This record asks which of 10 crystals of two elements has an isotopically pure lattice thermal conductivity at 300 K of 61.15 W/(m K), to within 10.00 W/(m K). The isotopically pure lattice thermal conductivity at 300 K is calculated for one candidate at a time with r2SCAN in VASP. The table below lists the transverse speed of sound of each candidate, taken from earlier calculations.

| candidate | structure | transverse speed of sound (km/s) |
|---|---|---|
| AlN | rock salt | 7.7 |
| AlN | wurtzite | 6.4 |
| Si7Sn | I-42m | 4.5 |
| TeO3 | R-3c | 4.3 |
| HgTe | zinc blende | 1.3 |
| SrO | rock salt | 3.5 |
| MoN2 | P6_3/mmc | 5.5 |
| MgTe | zinc blende | 1.9 |
| AlN | P4_2/mnm | 5.9 |
| ZrO2 | P4_2/nmc | 3.5 |

For crystals of two elements, earlier results link a higher transverse speed of sound to a higher isotopically pure lattice thermal conductivity at 300 K in most cases, so candidates were chosen with this in mind.

First candidate: AlN (P4_2/mnm), 247.76 W/(m K). To bring the value down, a candidate with a lower transverse speed of sound is needed. MgTe, whose transverse speed of sound is 1.9 km/s, gives 19.98 W/(m K). As the result falls short of the target, the next candidate has a higher transverse speed of sound. SrO (3.5 km/s) yields 14.19 W/(m K). The rule of thumb fails for SrO: its result is further from the target than before. Transverse speed of sound therefore cannot be the only factor, and the search continues. With the result too low, the next choice is TeO3, which has a higher transverse speed of sound (4.3 km/s). The calculation gives 62.24 W/(m K). This crystal is therefore the one sought, and the search ends here.